Using GPAW at the PW91 level, we looked for a crystal among 15 crystals that contain arsenic whose minimum direct gap is 0.66 eV, within 0.07 eV, one calculation at a time. From earlier calculations, the candidates have the following formation energies:

```
candidate     structure  formation energy (eV/atom)
Al2Ga4As5P           Cm                       -0.42
Ga3As2P           I-4m2                       -0.37
Al2GaSb2As        I-4m2                       -0.28
GaAlAs2           P-4m2                       -0.44
AlGaInAs3          Imm2                       -0.36
BAs            wurtzite                       -0.01
HfTl2As2S6          P-3                       -0.64
Al2AsP              R3m                       -0.60
AlGaSbAs            R3m                       -0.30
Ga2AsP              R3m                       -0.38
TiTl2As2S6          P-3                       -0.56
Al3As2N           I-4m2                       -0.52
AlAs        zinc blende                       -0.53
Al2InSb2As        I-4m2                       -0.24
Al3As2P           I-4m2                       -0.57
```

Earlier results for crystals that contain arsenic suggest that the minimum direct gap is mostly smaller where the formation energy is higher, and the search uses this as a guide. Starting with AlAs, we obtain 1.76 eV. Above the target, hence a higher formation energy: Al2GaSb2As, with -0.28 eV/atom, gives 0.36 eV. A straight line through the last two results puts the target at a formation energy of about -0.33 eV/atom. Of those left, AlGaInAs3 comes nearest (-0.36 eV/atom), and it gives 0.28 eV. The result for AlGaInAs3 moved away from the target, against the rule of thumb, so the formation energy is not all that counts. The search continues. Since the value falls short, we chose Al2Ga4As5P, with a lower formation energy of -0.42 eV/atom, and obtained 0.73 eV. At 0.73 eV, Al2Ga4As5P meets the target, and the search needed four runs.